**The mean nearest-neighbour distance of NiPdSiGe (Pmn2_1) as a function of thickness of a film with (100) faces, and where it meets the target**

At what thickness of a film with (100) faces does the mean nearest-neighbour distance of NiPdSiGe (Pmn2_1) come to 2.369 Å, within 0.001 Å? Calculations with MACE-MPA-0 in MACE will settle this. The calculations are limited to a fixed set of settings, namely 5, 6.7, 8.4 and 10 Å, and no values in between are available.

The first calculation is done at 6.7 Å. It gives 2.352 Å.

We are too low, but one run does not show which direction raises the value. A second run at 5 Å gives 2.350 Å.

The last step went the wrong way, so we try 8.4 Å, on the other side. This gives 2.362 Å.

We are closer, though not yet there. Continuing to 10 Å, we find 2.368 Å.

That lies within the tolerance of the target, so the search ends here.